Finding the pressure that sets the lattice parameter a of Ba3WS6 (Fm-3m)

The question is at which pressure the lattice parameter a of Ba3WS6 (Fm-3m) reaches 10.35 Å, within 0.02 Å. Calculations with PBE in CP2K 2026.2 answer it. Runs are available only at 0, 1.5, 3, 4.5 and 6 GPa.

Starting at 0 GPa, the calculation gives 10.61 Å.

The last result was too high. The next setting was chosen on the side indicated by a known effect. That effect is that pressure usually shortens the lattice parameters. With 1.5 GPa, the value is 10.50 Å.

A straight line through the last two runs reaches the target at about 3.5 GPa. The nearest available setting is 3 GPa. It gives 10.41 Å.

From a straight line through the last two runs, the target lies at about 4.0 GPa. At 4.5 GPa, the nearest setting, the result is 10.34 Å.

The target of 10.35 Å is reached within the tolerance. The search ends here after four runs.